Among 10 point defects in crystals that contain antimony, one with a defect formation energy of 3.2 eV within 0.1 eV is sought. Each candidate is calculated separately using PET-MAD-S 1.6 in UPET.

The following table gives the maximum shift of a host atom of every candidate. These values come from earlier calculations.

| candidate | crystal structure | defect | max. shift of a host atom (Å) |
|---|---|---|---|
| InAlSb2 | P3m1 | Al-on-In antisite, cell of 36 atoms | 0.1 |
| TaCoSb | half-Heusler | Ta interstitial, cell of 25 atoms | 2.8 |
| InB4Sb4P | I-4 | In interstitial, cell of 31 atoms | 1.1 |
| Mg4AlSb | R-3m | Sb-on-Mg antisite (10-fold site), cell of 24 atoms | 0.1 |
| AlIn3Sb3As | R3m | As-on-Al antisite, cell of 32 atoms | 0.2 |
| GaInSbAs | Pm | As vacancy (next to 3 Ga and 1 In), cell of 31 atoms | 1.2 |
| B12BiSb2As3P6 | Pm | B vacancy (site 7 of 9), cell of 23 atoms | 0.3 |
| In4SbAs2P | R3m | P-on-Sb antisite, cell of 32 atoms | 0.2 |
| AlIn7Sb2As6 | Pm | As vacancy (site 6 of 6), cell of 31 atoms | 0.8 |
| Hf2CuSb3 | P-4m2 | Hf vacancy, cell of 23 atoms | 0.3 |

The choice was guided by earlier results for point defects in crystals that contain antimony, in which a larger maximum shift of a host atom mostly comes with a higher defect formation energy. The search begins with the As-on-Al antisite in AlIn3Sb3As, which gives 0.5 eV. The value is below the target, and the As vacancy in GaInSbAs, with a larger maximum shift of a host atom of 1.2 Å, is tried next. It gives 2.6 eV. Too low a value calls for a larger maximum shift of a host atom. The next candidate, the Ta interstitial in TaCoSb with 2.8 Å, gives 3.2 eV. The search ends here, as this crystal fits the target. In total, three runs were made.